The aim is to find the strain along [1-100] under uniaxial stress at which TiAl4C4 (P-3m1) has a volume per atom of 11.334 Å³ (tolerance 0.008 Å³). Calculations were run with PBE in Quantum ESPRESSO. The available settings are limited to 0, +1, +2 and +3 %.

A first calculation at 0 % returns 11.279 Å³. The current value is too low, and stretching a crystal usually gives it more volume. The search therefore continued with +2 %, which produced 11.391 Å³.

A straight line through the last two runs reaches the target at about +1.0 %. The nearest available setting is +1 %, which gives 11.332 Å³. The value is accepted, being within the tolerance, and the search ends.